The question here is at which pressure the lattice parameter c of AlNiCu (Imma) comes to 6.690 Å, to within 0.004 Å. Calculations with MACE-MPA-0 in MACE 0.3.16 are used to find it. Only the following settings can be computed: 0, 1.5, 3, 4.5 and 6 GPa.

Our starting point is 0 GPa. There the result is 6.734 Å.

The result is too high. Physics helps with the next choice here: pressure usually shortens the lattice parameters. Following this, we move to 1.5 GPa, which gives 6.712 Å.

A straight line through the last two runs reaches the target at about 3.0 GPa. The nearest setting available is 3 GPa, which gives 6.691 Å.

This value is close enough to the target, so the search is finished.